**Selecting one of the crystals of three elements by its minimum optical phonon frequency**

The problem is to find which of 11 crystals of three elements has a minimum optical phonon frequency of 54.9 cm⁻¹, within 4.0 cm⁻¹. The minimum optical phonon frequency is calculated with PET-OMat-S in UPET, for one candidate at a time. Earlier calculations provide the bulk modulus for every candidate. These values are collected below.

| candidate | bulk modulus (GPa) |
|---|---|
| Co5AuSn6 (P-3m1) | 98.5 |
| MnFe3Co2 (P4/mmm) | 192.7 |
| NbV2Zn (Ama2) | 145.8 |
| GdAlCu (P6_3/mmc) | 68.2 |
| GaFe3Bi (R-3m) | 87.4 |
| Ni3HgC (Pm-3m) | 189.5 |
| ZrTiN2 (P4/mmm) | 254.8 |
| Zr3Hf2N5 (Immm) | 242.2 |
| HfCoF6 (Fm-3m) | 80.7 |
| SrAg2Se2 (P-3m1) | 49.0 |
| Sc2HfN3 (P-3m1) | 214.6 |

Among crystals of three elements, a higher bulk modulus has mostly gone together with a higher minimum optical phonon frequency in earlier results. We use this tendency to choose among the candidates. The search starts at Sc2HfN3, whose calculated minimum optical phonon frequency is 135.0 cm⁻¹. Too high a value calls for a lower bulk modulus. The next candidate is Co5AuSn6, at 98.5 GPa, and it yields 53.7 cm⁻¹. The result matches the target of 54.9 cm⁻¹ within the tolerance, so this is the crystal we were looking for.